**Tuning the mean nearest-neighbour distance of TiMo2Si6 (C222) by shear strain between [010] and [001]**

I wanted to find the shear strain between [010] and [001] at which TiMo2Si6 (C222) had a mean nearest-neighbour distance of 2.4913 Å, to within 0.0005 Å, and ran LDA calculations in CP2K 2026.2 to find it. I was limited to runs at 0, +1.5, +3 and +4.5 %, so no intermediate settings were tried.

At 0 %, the first result was 2.4943 Å.
The result from the first run, made at an end setting, was too high. Because no setting existed past that end, the search could only continue in one direction, and +1.5 % gave 2.4915 Å.
Since that was close enough to 2.4913 Å, no further runs were needed.